**Finding the share of Sb replaced by P that gives InSb (I-4m2) the wanted lattice parameter c**

Question: at which share of Sb replaced by P does InSb (I-4m2) reach a lattice parameter c of 6.549 Å, to within 0.030 Å? The answer comes from PBE calculations run in CP2K. Keep in mind that results exist only at 0, 33.3, 66.7 and 100 %.

We start at 66.7 %, which gives 6.151 Å. That is too low, and one run doesn't show which way to go, so a second run follows at 100 %. It gives 5.926 Å.

Going by a straight line through the last two runs, the target should be at about 8 %. Running at the nearest setting, 0 %, gives 6.545 Å. This lands within the tolerance around the target of 6.549 Å, so no further runs are needed.